To find which of 8 crystals that contain chlorine reaches an effective electron mass of 0.203 mₑ within 0.050 mₑ, calculations with LAK in VASP are made candidate by candidate. All structures had first been relaxed with PBE+D3(BJ). The table below summarises the band gap of the candidates, known from earlier calculations.

| candidate | structure | band gap (eV) |
|---|---|---|
| ZrSnN2Cl2 | C2/m | 1.9 |
| LiInNCl | R3m | 1.7 |
| Bi4S4BrCl3 | Pm | 2.4 |
| Bi2S2BrCl | Pmn2_1 | 2.5 |
| SiPbCl6 | C2 | 4.0 |
| HgICl | P-4m2 | 1.1 |
| ScTaCl8 | P2 | 2.5 |
| Bi4S4Br3Cl | Pm | 2.5 |

The choice is guided by earlier results for crystals that contain chlorine: in these, a larger band gap mostly comes with a larger effective electron mass.

Calculated first, SiPbCl6 gives 1.447 mₑ. Since the result is too high, the next candidate has a smaller band gap. This is Bi2S2BrCl, at 2.5 eV, and it gives 0.480 mₑ. Taking a straight line through the last two results, a band gap of about 2.1 eV should meet the target. This makes ZrSnN2Cl2, at 1.9 eV, the next choice, and it gives 0.670 mₑ. The result for ZrSnN2Cl2 went the wrong way, which shows that the band gap is not the only thing that counts. The search continues from here. Since the result is too high, the next candidate has a smaller band gap. This is LiInNCl, at 1.7 eV, and it gives 0.230 mₑ. The crystal thus meets the target within the tolerance, and the search ended.